### A search by elastic constant C11 among crystals of four elements

Among 12 crystals of four elements, we look for one that reaches an elastic constant C11 of 238.97 GPa, within 10.00 GPa, calculating each candidate with r2SCAN in the unnamed plane-wave code. Earlier calculations provide the following values of the volume per atom for the candidates.

| candidate | structure | volume per atom (Å³) |
|---|---|---|
| ZrAl2W3C2 | P3m1 | 14.0 |
| AlAgPtRu | F-43m | 14.8 |
| YCd4BiO4 | P4/mmm | 18.3 |
| Y2AlGaO6 | R3 | 10.6 |
| ZrHfTi2N4 | P4mm | 10.8 |
| Ca6SiBiN2 | Fm-3m | 22.6 |
| AlGaPN | P3m1 | 15.5 |
| LuNbSi2O8 | I-4m2 | 10.8 |
| HfMnIrGe | F-43m | 14.6 |
| TaAlWMo | F-43m | 16.0 |
| Zn3TeSeS | P3m1 | 23.5 |
| BaCaHf2O6 | P4/mmm | 14.1 |

Earlier results for crystals of four elements show that those with a larger volume per atom mostly have a lower elastic constant C11, and this guides the choice of the next candidate.

We begin with HfMnIrGe and obtain 355.62 GPa.

Too high, so we pick a crystal with a larger volume per atom, namely YCd4BiO4 at 18.3 Å³. It yields 124.82 GPa.

The last two points, on a straight line, place the target near a volume per atom of 16.5 Å³. We choose TaAlWMo, whose volume per atom of 16.0 Å³ comes closest, and obtain 229.62 GPa.

So the search ends here, with the crystal it looks for.